**Finding the number of layers that gives GeSe (Pnma) the wanted electron affinity**

The task is to find out at which number of layers the electron affinity of GeSe (Pnma) equals 3.828 eV, within 0.010 eV, using calculations with LDA in GPAW 26.7.0 with local orbitals. A different method, rev-vdW-DF2, was used earlier to relax the crystal structures. For this question, the runs are limited to 1, 2, 3 and 4 layers. Other settings cannot be computed here.

Our first run is at 3 layers. It gives 3.867 eV. Too high. To see which way the value moves, we need a second run, this time at 4 layers. It gives 3.939 eV. Moving in this direction made things worse, so next we try 1 layer, on the other side, and get 3.710 eV. Since the results at 1 layer and 3 layers are on either side of the target, we pick 2 layers, between the two. This gives 3.823 eV. This result is within the tolerance, and we are done after four runs.

The table below lists every run described above, in the order in which it was made.

```
layers	electron affinity (eV)
3	3.867
4	3.939
1	3.710
2	3.823
```